We look among 9 crystals that contain arsenic for one whose effective hole mass is 0.308 mₑ, to within 0.020 mₑ. Each candidate is calculated separately with r2SCAN in GPAW 26.7.0. All structures were first relaxed with PBE. The calculations here then started from them.

Known band gaps of the candidates, from earlier calculations:

| candidate | structure | band gap (eV) |
|---|---|---|
| PbSbAsO6 | P312 | 2.419 |
| AlGaInAs3 | P3m1 | 0.444 |
| Al2GaSb2As | P3m1 | 0.467 |
| Al2GaAs2P | I-4m2 | 1.749 |
| Al4Sb3As | P-4m2 | 1.257 |
| Al8Sb3As5 | Cm | 1.127 |
| Al2Ga2AsP3 | Cm | 1.658 |
| Al2AsP | R3m | 1.755 |
| LiAsSe2 | Cc | 0.810 |

Among crystals that contain arsenic, a larger band gap has mostly gone with a larger effective hole mass in earlier results, so the search uses that.

PbSbAsO6 first. Its effective hole mass is 0.662 mₑ. Too high, so we go to a smaller band gap: Al4Sb3As (1.257 eV), which gives 0.203 mₑ. Linear estimate from the last two results: a band gap of about 1.523 eV. The closest remaining candidate is Al2Ga2AsP3 (1.658 eV). Result: 0.323 mₑ. That fits, so the search stops with this crystal after three runs.